# BeSO4 (I-4): biaxial strain in the (001) plane needed for a given volume per atom

BeSO4 (I-4), volume per atom. Want 11.41 Å³, within 0.04 Å³. Will scan biaxial strain in the (001) plane. LDA calculations in VASP. The available settings are -2.4, -1.2, 0, +1.2 and +2.4 %. Nothing in between can be run.

Run 1, at 0 %, gives 11.23 Å³. Value too low at this point. Stretching a crystal usually gives it more volume, so we try +1.2 % next. The run gives 11.43 Å³.

This meets the target of 11.41 Å³. Done after two runs. Interpolating between runs, exactly 11.41 Å³ would come at about +1.08 %.